### Reaching a target volume per atom in Fe2NiPt (Pmmm) by varying the strain along [010] under uniaxial stress

We want the strain along [010] under uniaxial stress at which Fe2NiPt (Pmmm) has a volume per atom of 12.297 Å³. A deviation of up to 0.008 Å³ is acceptable. The calculations use PBEsol in GPAW. Runs are available only at -1.2, 0, +1.2 and +2.4 %.

The starting point is +2.4 %. There the value is 12.350 Å³. At this point the value is too high. A known fact helps here: stretching a crystal usually gives it more volume. It points the search toward +1.2 %. The value for +1.2 % is 12.295 Å³. This falls within the tolerance. No further runs are needed.